At which biaxial strain in the (0001) plane does the mean nearest-neighbour distance of Si5SnC6 (P3m1) reach 1.8768 Å, within 0.0020 Å? Calculations with PBE in VASP 6.6.1 answer this. Calculations can be done at -4.5, -3, -1.5 and 0 % and at no other setting.

A first calculation at -1.5 % yields 1.9005 Å. It is known that stretching a crystal usually moves its atoms apart. With the current value too high, the search continues at -3 %, which yields 1.8927 Å. Since the last step fell short, the next run goes further, to -4.5 %, and gives 1.8756 Å. The result lies close enough to 1.8768 Å, so the search stops after three runs. To reach exactly 1.8768 Å, the setting would need to be about -4.39 %, as interpolation between runs shows.